### Finding the biaxial strain in the (0001) plane that gives VC (WC type) a chosen maximum atomic spin moment

For VC (WC type), which biaxial strain in the (0001) plane gives a maximum atomic spin moment of 0.488 μB? Within 0.003 μB is close enough. Calculations with PBE in FLEUR MaX-R8.1 will tell. The calculations used structures already relaxed with a different method, PBEsol. The available settings are -2, -1, 0, +1 and +2 %. No others can be run.

A first calculation at -2 % gives 0.404 μB. The first setting was the outermost one available. Its value was too low. So the remaining choices all lie on one side. We try -1 % next and obtain 0.435 μB. Fit a straight line to the last two points. It meets the target at about +0.7 %. So the next run is at +1 %, the nearest setting, and gives 0.481 μB. We have not gone far enough. The next run is at +2 %, a step further on. It returns 0.494 μB. No setting meets the target. The settings +1 % and +2 % are neighbours, and 0.488 μB falls between their results. Both miss the tolerance. The nearer is +2 %, with 0.494 μB. Linear interpolation puts the target at roughly +1.5 %.

All of these runs are collected in the following table. They appear in the order they were carried out.

| strain (%) | max. spin moment of an atom (μB) |
|---|---|
| -2 | 0.404 |
| -1 | 0.435 |
| 1 | 0.481 |
| 2 | 0.494 |